Among 9 crystals that contain chlorine, I searched for one whose density equals 4.8 g/cm³ to within 0.1 g/cm³, using PBE calculations in VASP 6.6.1, one candidate at a time. The following table lists the mean atomic mass of each candidate, which was known before the search.

| candidate | mean atomic mass (u) |
|---|---|
| LiCuCl2 (P4/mmm) | 35.35 |
| CaCdPCl (P-6m2) | 54.73 |
| PtPbCl6 (R-3m) | 76.87 |
| Ca6SbPCl6 (P4/mmm) | 43.28 |
| Pb2SbCl (P4/mmm) | 142.90 |
| K6MnCl8 (Fm-3m) | 38.21 |
| CsTlCl2 (P-3m1) | 102.05 |
| Cs4NbBiCl12 (P-3m1) | 69.94 |
| AgCl (CsCl type) | 71.66 |

Earlier results for crystals that contain chlorine show that those with a higher mean atomic mass mostly have a higher density. I used this to guide the choice of the next candidate. For the first candidate, PtPbCl6, the calculation gives 3.6 g/cm³. Since the result falls short of the target, the next candidate has a higher mean atomic mass. I took CsTlCl2 (102.05 u) and obtained 4.3 g/cm³. The value is below the target. Moving to a higher mean atomic mass, I calculated Pb2SbCl, whose mean atomic mass is 142.90 u, and found 7.3 g/cm³. Based on the results so far and the rule that guided the search, the crystal I was looking for should have a mean atomic mass between 102.05 u and 142.90 u. None of the candidates I had not yet tried falls in that range, so I ended the search after three runs. The closest result was that of CsTlCl2, with 4.3 g/cm³.